## Band gap of crystals with the zinc-blende structure and selection of a candidate

Among 8 crystals with the zinc-blende structure, a crystal with a band gap of 1.4 eV ± 0.1 eV is sought. Candidates are calculated one after another using GPAW 26.7.0 at the PBEsol+D3 level.

The mean nearest-neighbour distance of each candidate is known from earlier calculations and is listed below.

```
candidate	mean nearest-neighbour distance (Å)
ZnO	1.964
BeSe	2.211
ZnTe	2.599
ZnS	2.299
GaSb	2.632
HgTe	2.789
ZnSe	2.414
AlSb	2.652
```

The choice of candidates is guided by earlier results for crystals with the zinc-blende structure, in which a larger mean nearest-neighbour distance mostly goes with a smaller band gap.

The search begins with HgTe, giving 0.0 eV. To bring the value up, the next pick had a smaller mean nearest-neighbour distance. It was ZnS, whose mean nearest-neighbour distance was 2.299 Å, and the result was 2.2 eV. Joining the last two results by a straight line, the target corresponds to a mean nearest-neighbour distance of approximately 2.477 Å. The calculation for ZnSe, the nearest remaining candidate at 2.414 Å, gave 1.4 eV. This crystal reproduces 1.4 eV within the tolerance and is therefore the one that was looked for.